This search uses r2SCAN+D3(BJ)-ATM in the unnamed plane-wave code to find out at which biaxial strain in the (110) plane the mean nearest-neighbour distance of Cu3N (ReO3 type) comes to 1.887 Å, within 0.001 Å. The available settings are limited to -1.6, -0.8, 0, +0.8 and +1.6 %.

The search opens with a run at +1.6 %. The result is 1.894 Å. The value so far is too high. Since stretching a crystal usually moves its atoms apart, the next run uses 0 %, which gives 1.887 Å. This is close enough to 1.887 Å, and the search ends.